Here the goal is a volume per atom of 13.94 Å³ for Ba2TiSnO6 (P4/mmm), within 0.04 Å³, and the setting to vary is biaxial strain in the (001) plane. All runs use PBEsol in VASP 6.6.1. The available runs are at -1.5, 0, +1.5 and +3 %, and computing at any other setting was not possible.

The first run, at 0 %, gives 13.40 Å³.

So far the result is too low, and stretching a crystal usually gives it more volume. That points to +3 %, and running it gave 13.96 Å³.

That matches 13.94 Å³ within tolerance, so the search is done.